The aim was to identify, among 12 single layers, a crystal whose ionisation energy equals 6.03 eV to within 0.20 eV. Calculations at the r2SCAN+D4 level were run with VASP 6.6.1 for one candidate at a time. The table below gives the band gap of each candidate, as obtained in earlier calculations.

```
candidate     band gap (eV)
Bi2Sb2Te3Se3           0.90
Sb2Se3                 0.77
Na2O                   1.34
InS                    2.30
Sb2S3                  0.93
BeCl2                  6.57
GaAs                   0.71
Rb2O                   0.47
Sb2AsPSe8              0.73
GaSe                   2.54
Bi2Te3                 1.29
AlSe                   1.94
```

Since, for single layers, a larger band gap has mostly been accompanied by a higher ionisation energy in earlier results, candidates are chosen with this in view.

The calculations began with Sb2Se3, whose ionisation energy came out as 5.58 eV.

A result below the target was obtained, so Bi2Te3 was selected, having a larger band gap of 1.29 eV. The calculation gave 5.63 eV.

Since the last result was too low, a candidate with a larger band gap was taken. For Na2O (1.34 eV), 2.62 eV was obtained.

The result for Na2O moved away from the target, contrary to the rule of thumb. The band gap is therefore not the only factor, and the search was continued. A result below the target was obtained, so BeCl2 was selected, having a larger band gap of 6.57 eV. The calculation gave 8.01 eV.

Since the last result was too high, a candidate with a smaller band gap was taken. For GaSe (2.54 eV), 6.05 eV was obtained.

This crystal meets the tolerance and is recorded as the result of the search, which required five runs.